Here is how I found the pressure at which ZrInCu2 (Heusler) has a Fermi velocity of 7.02 ×10⁵ m/s, to within 0.01 ×10⁵ m/s. All runs were done with PBEsol in VASP. I should add that I can only run the calculations at 0, 2, 4, 6 and 8 GPa and at nothing in between.

My starting point was 0 GPa, and the result there was 6.88 ×10⁵ m/s.

Because the run at the end of the range already gave too low a value, the remaining candidates all lay on one side of it. Of those, 2 GPa was next, and it gave 6.96 ×10⁵ m/s.

From a linear estimate based on the last two runs, the target should lie near 3.5 GPa, so I went to the nearest available setting, 4 GPa, and got 7.02 ×10⁵ m/s.

Since this lies within the tolerance, the search was complete after three runs.